Which of 13 platinum-doped crystals that contain cobalt has a change in volume per atom of 2.18 %, within 0.08 %? The change in volume per atom is calculated with PBEsol in VASP, one candidate at a time. From previous calculations, the distances to the site's neighbours of the candidates are:

```
candidate	crystal structure	defect	mean distance to neighbours (Å)
NbCo2	cubic Laves	Pt-doped, cell of 24 atoms	2.44
Fe9Co7	Pm-3m	Pt-doped, cell of 32 atoms	2.52
Al6CoCu2Ag	P3m1	Pt-doped, cell of 30 atoms	2.67
NbCoSn	I-4m2	Pt-doped, −1.5% biaxial strain in the (001) plane, cell of 24 atoms	2.64
Y2CoAgSb2	R3m	Pt-doped, cell of 24 atoms	2.82
MnCo	CsCl type	Pt-doped, cell of 32 atoms	2.52
Mn2Co21B6	Fm-3m	Pt-doped, cell of 29 atoms	2.51
Ti2NbAlCo8	Pmm2	Pt-doped, cell of 24 atoms	2.46
CoSi2	fluorite	Pt-doped, cell of 24 atoms	2.45
CoNiPdSi6	P3m1	Pt-doped, cell of 36 atoms	2.47
NaYCo4O8	F-43m	Pt-doped, cell of 28 atoms	2.07
Hf2CoAuSn2	R3m	Pt-doped, cell of 24 atoms	2.72
ScCo2Si2	I4/mmm	Pt-doped, cell of 25 atoms	2.35
```

Among platinum-doped crystals that contain cobalt, a larger distance to the site's neighbours has mostly gone with a smaller change in volume per atom in earlier results. The search uses this to pick candidates.

We start with Pt-doped NaYCo4O8. Its change in volume per atom comes out as 3.20 %.

Too high, so a larger distance to the site's neighbours is wanted next. Pt-doped NbCo2, with 2.44 Å, gives 2.15 %.

So this crystal meets the target 2.18 %, and no further candidates need to be checked.